# Target band gap for ZrO2 (P4_2/nmc): search over biaxial strain in the (001) plane

This search targets a band gap of 4.012 eV, within 0.007 eV, for ZrO2 (P4_2/nmc), varying the biaxial strain in the (001) plane. All runs use LDA in Elk. Prior to these calculations, the structures were relaxed with PBEsol. Runs can be performed at -2.4, -1.6, -0.8 and 0 %, and at no other setting.

At −2.4 %, the first run yields 4.085 eV.

The first run used the extreme setting at one end of the available range, and its value was already too high. Only settings on one side of it could therefore bring the value down, and the next run used −0.8 %, which gave 4.014 eV. The deviation from the target is within the tolerance. The search therefore ends.